We searched 9 crystals of space group F-43m that contain chlorine for a refractive index of 1.847 within 0.007, running PBEsol in Quantum ESPRESSO on one candidate at a time.

From earlier calculations, the candidates had the following values of band gap:

| candidate | band gap (eV) |
|---|---|
| CsTlSnCl6 | 2.436 |
| CsRbSnCl6 | 2.513 |
| CsKSnCl6 | 2.474 |
| CsRbLiInCl6 | 2.867 |
| CsRbPtCl6 | 1.879 |
| RbKPtCl6 | 1.730 |
| CsNaYTlCl6 | 4.209 |
| CsRbNaYCl6 | 5.056 |
| CsKNaYCl6 | 5.033 |

In earlier results for crystals of space group F-43m that contain chlorine, the refractive index was mostly lower when the band gap was larger. The candidates were chosen with this in mind.

We started with CsRbLiInCl6, which gave 1.776.

Too low: the next choice was RbKPtCl6, whose band gap was smaller at 1.730 eV. The result was 1.847.

It met the target of 1.847, so no further crystals were examined.